Among 8 films with (010) faces, the one with an electron affinity of 4.04 eV is to be found, to within 0.10 eV. The candidates are calculated one at a time in SIESTA 5.4.2 with vdW-DF2. A different method, PBE, had been used to relax the crystal structures before these calculations were made.

The table below gives the band gap for each candidate, as obtained in earlier calculations.

| candidate | crystal structure | film | band gap (eV) |
|---|---|---|---|
| TiGeO4(010) | Cmmm | 16.3 Å | 0.94 |
| MgSiN2(010) | Pna2_1 | 16.2 Å | 3.07 |
| GeSnO4(010) | Cmmm | 13.3 Å | 0.63 |
| Al5GaSb6(010) | Cm | 6.6 Å | 0.30 |
| ScInN2(010) | C2/m | 6.5 Å | 0.36 |
| GeSnS2(010) | Cm | 4.0 Å | 1.21 |
| TiVO4(010) | Cmmm | 6.6 Å | 0.17 |
| ZnAs(010) | Pbca | 7.3 Å | 1.12 |

The choice of candidates can be guided by earlier results for films with (010) faces. In those, the electron affinity was mostly smaller when the band gap was larger.

1. To begin with, the electron affinity of GeSnS2(010) is calculated. It is 3.77 eV.
2. The result lies below the target. For this reason ZnAs(010) is taken next, as its band gap is smaller (1.12 eV). A value of 3.98 eV is obtained.

Since the result is close enough to the target, 4.04 eV, this crystal is taken as the answer.